Calculations with r2SCAN+D3(BJ) in VASP 6.6.1, one candidate at a time, are used to find which of 14 crystals that contain phosphorus has a minimum direct gap of 0.91 eV, within 0.08 eV. The structures were not relaxed with the same method: that step was done earlier with PBEsol. The table below lists the candidates with their mean atomic mass, which is already known.

```json
[
  {"candidate": "Al5As3P2 (R3m)", "mean atomic mass (u)": 42.2},
  {"candidate": "In3AsP2 (P3m1)", "mean atomic mass (u)": 80.2},
  {"candidate": "Ga2In3P5 (R3m)", "mean atomic mass (u)": 63.9},
  {"candidate": "In2AsP (P-4m2)", "mean atomic mass (u)": 83.9},
  {"candidate": "In2AsP (R3m)", "mean atomic mass (u)": 83.9},
  {"candidate": "Al5As4P (R3m)", "mean atomic mass (u)": 46.6},
  {"candidate": "Ga4As3P (Pm)", "mean atomic mass (u)": 66.8},
  {"candidate": "Al5As3P2 (Cm)", "mean atomic mass (u)": 42.2},
  {"candidate": "Ga2In3As2P3 (Imm2)", "mean atomic mass (u)": 72.7},
  {"candidate": "Al2GaAsP2 (Cm)", "mean atomic mass (u)": 43.4},
  {"candidate": "Al3In2As4P (Imm2)", "mean atomic mass (u)": 64.1},
  {"candidate": "Mg5ZnBiAsP2 (Amm2)", "mean atomic mass (u)": 53.3},
  {"candidate": "K4ZnP2 (R-3m)", "mean atomic mass (u)": 40.5},
  {"candidate": "AlGaInP3 (Imm2)", "mean atomic mass (u)": 50.7}
]
```

We can be guided by a trend seen before in crystals that contain phosphorus: those with a higher mean atomic mass mostly have a smaller minimum direct gap.

Our first choice is Al5As3P2 (Cm), which gives 2.17 eV. Too high. We therefore choose In3AsP2, whose mean atomic mass is higher (80.2 u), and find 0.68 eV. Drawing a straight line through the last two points, we expect the target near a mean atomic mass of 74.3 u. The closest remaining candidate is Ga2In3As2P3, at 72.7 u, which yields 0.80 eV. The linear estimate from the last two results is a mean atomic mass of about 65.8 u. We take Ga4As3P, whose mean atomic mass of 66.8 u is nearest, and obtain 1.16 eV. At this point the search stops without a match. From the results so far and the rule that guided the search, the crystal we want should have a mean atomic mass between 66.8 u and 72.7 u, yet none of the untried candidates falls in that range. The closest result came from Ga2In3As2P3, with 0.80 eV.